The task is to find the thickness of a film with (11-20) faces that brings the electron affinity of Cs2O (R-3m) to 1.390 eV, within 0.008 eV. Each run is a calculation with PBEsol in VASP. Calculations are available only at the following settings: 6.2, 10.3, 14.4 and 18.6 Å.

The first setting is 6.2 Å. It gives 1.552 eV. The value from the first run is too high. That run used the outermost setting, so nothing lies further in that direction. We therefore turn to 10.3 Å, and obtain 1.439 eV. The direction was correct, yet the target was not reached. We continue to 14.4 Å. The result is 1.390 eV. The result is close enough to 1.390 eV. The search is complete after three runs.